Which pressure brings the volume per atom of TaGa3 (I4/mmm) to 15.557 Å³, give or take 0.040 Å³? Runs with PBEsol in CP2K 2026.2 settle it. The available runs cover 0, 3, 6 and 9 GPa and nothing in between.

Starting from 3 GPa, the calculation gives 15.225 Å³.

It is known that pressure lowers the volume per atom. With the current value too low, the search moves to 0 GPa and obtains 15.541 Å³. This result falls inside the tolerance, and the search stops here.